**A search among crystals of space group I-4 for a given heat capacity at 300 K**

This search looks among 11 crystals of space group I-4 for one with a heat capacity at 300 K of 23.7 J/(K·mol of atoms), within 0.2 J/(K·mol of atoms). Candidates are calculated one by one with PBEsol in VASP.

Earlier calculations report the volume per atom for all candidates. The values are collected in the following table.

| candidate | volume per atom (Å³) |
|---|---|
| ZrSnS4 | 27.9 |
| Be2GeSnP4 | 18.4 |
| Ga2HgS4 | 22.2 |
| Ga2CdTe4 | 31.4 |
| Al2HgS4 | 22.1 |
| GeSnSe4 | 28.6 |
| ZnIn2Te4 | 32.8 |
| HgAl2Se4 | 25.4 |
| BaW2PbO8 | 15.7 |
| WMoPb2O8 | 14.8 |
| ZnGa2S4 | 20.4 |

Earlier results for crystals of space group I-4 show a trend. Those with a larger volume per atom mostly have a higher heat capacity at 300 K. We use this to guide the choice.

For ZrSnS4, the first candidate, the calculated heat capacity at 300 K is 22.8 J/(K·mol of atoms). The value falls short of the target. Ga2CdTe4, whose volume per atom is larger at 31.4 Å³, is calculated next. It gives 24.2 J/(K·mol of atoms). By a linear estimate, the target needs a volume per atom of about 30.1 Å³. Among the remaining crystals, GeSnSe4 is closest at 28.6 Å³. Its result is 23.8 J/(K·mol of atoms). This crystal meets the target. The search took three runs.